The question is which of 14 crystals that contain lithium has a density of 5.4 g/cm³, within 0.5 g/cm³. The density is calculated with PBE in VASP 6.6.1, one candidate at a time. Known values of mean atomic mass for the candidates are as follows.

| candidate | mean atomic mass (u) |
|---|---|
| CsLiCr2Te2S3 (Cm) | 66.14 |
| LiOs2 (Immm) | 129.13 |
| LiF (C2/c) | 12.97 |
| LiH3 (P6/mmm) | 2.49 |
| Li3V (Cu3Au type) | 17.94 |
| LiS3 (ReO3 type) | 25.78 |
| Li2Cl3 (R-3m) | 24.05 |
| Li3Si (P6_3/mcm) | 12.23 |
| Li2Bi (cubic Laves) | 74.29 |
| LiH5 (P6mm) | 2.00 |
| Li2H (P4/mmm) | 4.96 |
| LiH (rock salt) | 3.97 |
| Na2Li2ZrP2 (I4/mmm) | 30.43 |
| LiOs2 (cubic Laves) | 129.13 |

Within crystals that contain lithium, those with a higher mean atomic mass have mostly shown a higher density in earlier results, and the selection follows this rule.

1. The search opens with Li3V, at 1.7 g/cm³.
2. The next candidate, CsLiCr2Te2S3, has a higher mean atomic mass of 66.14 u, chosen because the last result was too low. Its result is 3.7 g/cm³.
3. The value is too low, which points to a higher mean atomic mass. The next candidate, Li2Bi at 74.29 u, gives 5.7 g/cm³.

With this result the crystal sought is found, and no further candidates are examined.